At which biaxial strain in the (001) plane does the band gap of CsO (Immm) come to 2.19 eV, within 0.01 eV? This was determined from r2SCAN calculations performed in GPAW. Runs are available at -1.2, 0, +1.2 and +2.4 % and at no other settings.

An initial calculation at +2.4 % returned 2.04 eV.

An extreme setting was used for the first run, and its value fell short of the target. The remaining candidates therefore all lay to one side of it. Moving to 0 % gave 2.14 eV.

A straight line through the last two points reaches the target at about -1.2 %. The nearest available setting is -1.2 %, which gave 2.19 eV.

With this value inside the tolerance, the search was concluded.